At which share of Ge replaced by Al does the density of TiSiGe (Fdd2) come to 5.0 g/cm³, within 0.1 g/cm³? Calculations with PBE in CP2K answer this. The accessible settings are limited to 0, 25, 50, 75 and 100 %.

The search starts at 50 %, which gives 4.6 g/cm³.

Too low. To establish the direction, the next run is at 75 %, which gives 4.1 g/cm³.

A straight line through the last two runs reaches the target at about 30 %. The nearest available setting is 25 %, which gives 5.0 g/cm³.

The target of 5.0 g/cm³ is met within tolerance, and the search stops here.